A target band gap among crystals that contain indium

The task is to find which of 10 crystals that contain indium has a band gap of 1.19 eV, within 0.05 eV. The band gap is calculated for one candidate at a time with rSCAN in VASP. Before these calculations, all structures had been relaxed with PBE.

The table below gives the known mean atomic mass for every candidate.

| candidate | structure | mean atomic mass (u) |
|---|---|---|
| Al2In3SbAs4 | R3m | 82.0 |
| Ga2In3Sb2P3 | Cm | 82.0 |
| GaInN2 | Pmn2_1 | 53.1 |
| AlIn3Cd2O8 | R-3m | 51.7 |
| LiIn2Ge2 | I4_1/amd | 76.4 |
| Al3GaIn2N6 | P3m1 | 38.7 |
| Al2In2BN5 | R3m | 36.4 |
| AlGaIn2S6 | P-6m2 | 51.9 |
| NbInS4 | Cmmm | 56.0 |
| YIn2N3 | Immm | 60.1 |

In crystals that contain indium, the band gap is mostly smaller when the mean atomic mass is higher, as earlier results show. The search uses this trend to pick candidates. The first candidate is LiIn2Ge2, with a band gap of 0.00 eV. The result lies below the target. Next is Al3GaIn2N6, whose mean atomic mass of 38.7 u is lower, and the calculation gives 1.16 eV. The value meets the target 1.19 eV within the tolerance, so this crystal is the result of the search.